Aim of these runs: find the pressure at which the density of BP (wurtzite) comes to 2.936 g/cm³ within 0.007 g/cm³. Method: GFN1-xTB, program: tblite. Runs are possible at 0, 2, 4 and 8 GPa only, so I have to work with those points.

I start at 0 GPa, which gives 2.895 g/cm³.

The value so far is too low. Since pressure raises the density, I moved to 2 GPa, which gives 2.931 g/cm³.

Close enough to 2.936 g/cm³. I stop the search after two runs.